Among 11 crystals that contain palladium, one with a volume per atom within 0.200 Å³ of 16.432 Å³ is sought. Calculations are performed with PBE in VASP for a single candidate at a time. The following table gives the known mean atomic mass for every candidate.

```
candidate           mean atomic mass (u)
FeCu2PdN (P4/mmm)                   60.7
Ni7Pd (Pmmm)                        64.7
Ti2CoNiPd2Si2 (Pm)                  60.3
Fe2PdPt5 (Fmmm)                    149.2
CuPdSn2 (Pmma)                     101.8
Ti5Cr2Pd21 (P-3m1)                  92.1
PdIrSi2 (Pmn2_1)                    88.7
Ni2PdRh11B6 (Cm)                    71.0
GaPd5Pb (R3m)                      115.6
PdMoSi2 (P4/mmm)                    64.6
AgPd (P4/mmm)                      107.1
```

For crystals that contain palladium, earlier results indicate that the volume per atom is mostly larger where the mean atomic mass is higher. This trend is used to choose the next candidate.

Starting with PdIrSi2, one obtains a volume per atom of 14.743 Å³. This is too low, so a crystal with a higher mean atomic mass is taken next. The choice is AgPd, with a mean atomic mass of 107.1 u, and it gives 16.448 Å³. Accordingly, this is the crystal sought, and the search is concluded.